Sought: one of 8 crystals of space group P3m1 that contain sulfur with a maximum zone-centre phonon frequency without LO shift of 317.3 cm⁻¹, within 10.0 cm⁻¹. Candidates are calculated one at a time with LDA in SIESTA 5.4.2.

Earlier calculations provide the volume per atom listed below for each candidate.

| candidate | volume per atom (Å³) |
|---|---|
| Sn3TeSeS | 26.705 |
| Ga2CS | 15.617 |
| LiInS2 | 21.763 |
| LiGaS2 | 19.178 |
| Ga4Te2SeS | 25.738 |
| Mo2SeS3 | 17.651 |
| In2SeS | 26.575 |
| LiAlS2 | 18.951 |

The choice is guided by earlier results for crystals of space group P3m1 that contain sulfur: a larger volume per atom usually comes with a lower maximum zone-centre phonon frequency without LO shift.

Starting with LiGaS2 gives a maximum zone-centre phonon frequency without LO shift of 496.1 cm⁻¹. This is too high, so the next candidate has a larger volume per atom: LiInS2, with 21.763 Å³. It gives 451.5 cm⁻¹. Too high. Next is a crystal with a larger volume per atom: Ga4Te2SeS, at 25.738 Å³. It gives 304.8 cm⁻¹. The three runs ended without a result for 317.3 cm⁻¹. No untried candidate has a volume per atom between 21.763 Å³ and 25.738 Å³, the range in which the results and the search rule place the wanted crystal. The closest was Ga4Te2SeS, with 304.8 cm⁻¹.